**Which strain along [010] under uniaxial stress gives Ge2N2O (Imm2) the required uniaxial stress**

The task is to find the strain along [010] under uniaxial stress at which the uniaxial stress of Ge2N2O (Imm2) reaches 4.30 GPa, within 0.40 GPa. PBE+D3 calculations in CP2K 2026.2 provide the answer. The available runs cover -3, -1.5, +1.5 and +3 % and no settings in between.

We start at -3 % and obtain -4.33 GPa. The current result is too low, and more stretching needs more tensile stress. The search therefore tries +1.5 % next and obtains 2.15 GPa. The linear estimate from the last two runs puts the target near +3.0 %. We run the closest setting, +3 %, and get 4.28 GPa. This lies within the tolerance around the target of 4.30 GPa, so the search stops after three runs.